**Finding a crystal with a given formation energy among crystals that contain antimony**

The question here is which of 13 crystals that contain antimony has a formation energy of -1.524 eV/atom, to within 0.060 eV/atom. We calculate the formation energy for one candidate at a time with LDA in GPAW 26.7.0. We already have the volumes per atom of all the candidates from earlier work:

```
candidate     structure  volume per atom (Å³)
Mn2Co4GeSb         R-3m                11.790
Bi2SbSe3          P-3m1                25.651
Li2VSbO6            R-3                 9.460
AlIn3SbAs3         P3m1                27.372
BiSbSe3             R3m                26.144
Li3Sb        Cu3Au type                17.138
GaIn2SbAs2        I-4m2                27.350
Sc4SbAs3          Pm-3m                20.370
InPb2SbO6        P4/mmm                13.232
Ga2In2SbAs3        Amm2                26.068
AlInSbP            P3m1                26.314
Al4GeSb2Se        I-42m                25.738
ScSbTeSe2           R3m                25.249
```

In earlier work on crystals that contain antimony, the formation energy has generally been higher where the volume per atom is larger, so we pick candidates with that in mind. We start with Li3Sb, which gives -0.492 eV/atom. This is above the target, so we move to a crystal with a smaller volume per atom, namely Li2VSbO6 (9.460 Å³), which gives -2.231 eV/atom. The last two results, taken on a straight line, reach the target at a volume per atom of approximately 12.582 Å³. The candidate closest to this value is InPb2SbO6 (13.232 Å³), for which the result is -1.541 eV/atom. This crystal is the one sought, which ends the search after three runs.